### Adjusting pressure to reach a chosen lattice parameter a in ZrHf4O10 (C2/m)

Goal: a lattice parameter a of 11.70 Å (within 0.01 Å) for ZrHf4O10 (C2/m), to be reached by adjusting the pressure. All runs used WC in SIESTA 5.4.2. Only the settings 0, 2.5, 5 and 10 GPa were available for runs.

Started at 0 GPa. Result: 11.84 Å. So far the result was too high. It is known that pressure usually shortens the lattice parameters. On that basis 2.5 GPa was chosen next. It gave 11.80 Å. From a straight line through the last two points, the target lay at about 8.8 GPa. At 10 GPa, the nearest available setting, the result was 11.70 Å. This result was close enough to the target of 11.70 Å, within the tolerance, and the search was finished.